Finding a crystal with a chosen ionisation energy among films with (111) faces

Using ABINIT 10.8.3 with PBE, I determine which of 12 films with (111) faces has an ionisation energy of 6.74 eV, to within 0.20 eV, by calculating one candidate after another.

Earlier calculations give the following band gap for the candidates.

| candidate | crystal structure | film | band gap (eV) |
|---|---|---|---|
| Sr3Cl2F4(111) | – | 10 Å, Cl at the surface | 5.39 |
| Sr3H2F4(111) | – | 10 Å, H at the surface | 4.37 |
| Si(111) | diamond | 18.9 Å, H-capped | 0.86 |
| SrH2(111) | fluorite | 16.9 Å | 1.27 |
| RbNaS(111) | – | 9 Å, Na at the surface | 1.62 |
| Rb2S(111) | – | 9 Å, Rb at the surface | 1.70 |
| CsRbS(111) | – | 9 Å, Cs at the surface | 1.50 |
| Rb2SnBr6(111) | Fm-3m | 6.4 Å | 1.68 |
| SrF2(111) | – | 10 Å, F at the surface | 6.30 |
| RbKS(111) | – | 9 Å, K at the surface | 1.87 |
| PbF2(111) | fluorite | 3.5 Å | 3.57 |
| Cs2SnCl6(111) | Fm-3m | 6.2 Å | 2.81 |

Among films with (111) faces, a larger band gap has mostly gone with a higher ionisation energy in earlier results. I let this guide my choice.

1. Run 1: SrH2(111), with an ionisation energy of 3.99 eV.
2. Since the result falls short of the target, I choose PbF2(111), with a larger band gap of 3.57 eV. It yields 6.86 eV.

That matches the target of 6.74 eV within the tolerance, and I stop after two runs.